Calculations with PBEsol in the unnamed plane-wave code are used to identify which of 12 crystals that contain niobium has a density of 8.9 g/cm³, to within 0.2 g/cm³. They are done one candidate at a time.

The following table gives the known mean atomic mass of every candidate.

| candidate | structure | mean atomic mass (u) |
|---|---|---|
| NbMoN2 | P-3m1 | 54 |
| NbAl2 | P6/mmm | 49 |
| Ti2NbMoN2 | Imm2 | 52 |
| Li2Nb4O11 | C2/m | 33 |
| Ta2NbTe6 | C2/m | 136 |
| LaNbSe4 | I4_1/a | 91 |
| NbGe | P2_13 | 83 |
| Nb5VNi2 | P-4m2 | 79 |
| NaNbSO2 | P4/mmm | 36 |
| Nb2VWO8 | Pm | 46 |
| Cs2TaNbO6 | P4/mmm | 64 |
| TaNbO5 | Pm | 51 |

Since earlier results for crystals that contain niobium show that a higher mean atomic mass mostly comes with a higher density, the candidates are chosen with this in mind.

The first candidate is NbGe, and its density comes out as 8.3 g/cm³.

The result falls short of the target. The next candidate therefore has a higher mean atomic mass: LaNbSe4 (91 u), which gives 5.5 g/cm³.

The calculation for LaNbSe4 does not follow the rule of thumb, since it moved away from the target. The mean atomic mass alone is therefore not decisive, and the search continues. Since the value lies below the target, Ta2NbTe6 follows, with its higher mean atomic mass of 136 u. It yields 8.8 g/cm³.

This crystal is therefore the one that was sought, and the search ends here.